Which of 13 crystals of four elements has an effective electron mass of 0.18 mₑ, within 0.01 mₑ? The effective electron mass is calculated for one candidate at a time with WC in SIESTA 5.4.2. Prior to these calculations, all structures were relaxed using PBEsol.

Earlier calculations provide the minimum direct gap for every candidate, as given in the following table.

\begin{tabular}{lrr}
\hline
candidate & structure & minimum direct gap (eV) \\
\hline
Na4PdPtC4 & P-3m1 & 0.62 \\
Li16Ta2As8O & R-3 & 1.84 \\
MgScGaO4 & R3m & 3.25 \\
Ga2SiGeO7 & Cm & 3.01 \\
Sr2ScNbO6 & P4/mmm & 0.86 \\
ScTaSn2O6 & Fm-3m & 1.79 \\
AlAgTeS & I2\_12\_12\_1 & 1.16 \\
Ba3ZrSn2O9 & P4/mmm & 1.66 \\
Al2Ga2GeO8 & C2/m & 2.95 \\
BaSrHf2O6 & Amm2 & 3.82 \\
AlCuTeS & I2\_12\_12\_1 & 0.83 \\
K4PdPtC4 & P-3m1 & 1.25 \\
Si2CSO & Cc & 2.67 \\
\hline
\end{tabular}

In earlier results for crystals of four elements, the minimum direct gap and the effective electron mass mostly rise together, so that a larger minimum direct gap tends to accompany a larger effective electron mass. This informs the choice of candidate.

The search starts with Ba3ZrSn2O9, and the result is 0.24 mₑ. The result is too high, so a crystal with a smaller minimum direct gap is taken next: AlAgTeS, with a minimum direct gap of 1.16 eV. It gives 0.18 mₑ. This crystal therefore meets the requirement, and the search concludes after two runs.